NiPt3 (Cu3Au type): setting the density with the biaxial strain in the (001) plane

The question here is at which biaxial strain in the (001) plane the density of NiPt3 (Cu3Au type) reaches 18.981 g/cm³, within 0.010 g/cm³. We answer it with MEAM calculations in LAMMPS. The available settings are limited to -0.5, 0, +0.5 and +1 %.

The first run, at +0.5 %, gives 18.920 g/cm³. Our current value is too low, and stretching a crystal usually lowers its density. The search therefore moves to 0 %, which gives 18.987 g/cm³. This lies within the tolerance around the target of 18.981 g/cm³, and the search stops after two runs. To hit 18.981 g/cm³ exactly, interpolation between the runs suggests a setting of about +0.045 %.